For LuScSi2O7 (C2), the goal is an effective electron mass of 2.411 mₑ within 0.004 mₑ, and PBE calculations in CP2K 2026.2 are used to find the biaxial strain in the (010) plane that achieves it. Only the settings -1.6, -0.8, 0, +0.8 and +1.6 % were available for the calculations, and any answer must be drawn from them.

At 0 %, the initial run gives 2.439 mₑ. This is too high, and a single run does not show which way to go, so a second run is made at +0.8 %. It gives 2.472 mₑ. Following a linear estimate of about −0.68 % from the last two runs, we take the closest available setting, −0.8 %, which gives 2.418 mₑ. Since the last change was in the right direction but too small, we go further to −1.6 % and obtain 2.409 mₑ. This meets the target of 2.411 mₑ within the tolerance, and the search stops. An interpolation between the runs places an exact value of 2.411 mₑ at roughly −1.422 %.